The aim is to find the strain along [0001] under uniaxial stress at which the band gap of GaAlAs2 (R3m) reaches 0.813 eV, to within 0.010 eV. Calculations with PBEsol in GPAW 26.7.0 are used for this. No settings other than 0, +1.2, +2.4 and +3.6 % are available for calculation.

First run: 0.706 eV at +2.4 %. Too low, but a single run cannot show which way to go. A second run at +1.2 % gives 0.771 eV. A straight line through the last two runs reaches the target at about +0.4 %. The nearest available setting is 0 %, which gives 0.815 eV. The result is close enough to the target, and no further runs are needed.